Which of 10 films that contain zirconium has a minimum direct gap of 3.81 eV, within 0.10 eV? We calculate the minimum direct gap for one candidate at a time, with r2SCAN in the unnamed plane-wave code.

Below is the mean nearest-neighbour distance of each candidate, as found in earlier calculations.

| candidate | crystal structure | film | mean nearest-neighbour distance (Å) |
|---|---|---|---|
| Zr2Ge4SeO11(10-11) | – | 12 Å, Se at the surface | 1.90 |
| ZrTi3O8(100) | Cmmm | 9.7 Å | 1.90 |
| ZrTiO4(100) | Pmma | 9.7 Å | 1.94 |
| ZrZnN2(11-20) | P3m1 | 8.2 Å | 1.97 |
| SrZrO2(11-20) | R3m | 5.4 Å | 2.07 |
| Zr5Ti5Se2O18(100) | – | 10 Å, Se at the surface | 1.97 |
| ZrGeTe4(110) | Cmc2_1 | 7.7 Å | 2.72 |
| Zr2Ge4SO11(10-11) | – | 12 Å, S at the surface | 1.89 |
| ZrO2(010) | P2_1/c | 7.9 Å | 2.02 |
| ZrGe2O6(10-11) | P-31m | 12.4 Å | 1.87 |

Earlier results hold a useful hint for films that contain zirconium. Those with a larger mean nearest-neighbour distance tend to have a smaller minimum direct gap. So the mean nearest-neighbour distance guides the search. The search begins with ZrO2(010), which gives 2.55 eV. The result is too low. A crystal with a smaller mean nearest-neighbour distance should help. We choose ZrGe2O6(10-11), at 1.87 Å, and get 3.82 eV. So this is the crystal we were looking for.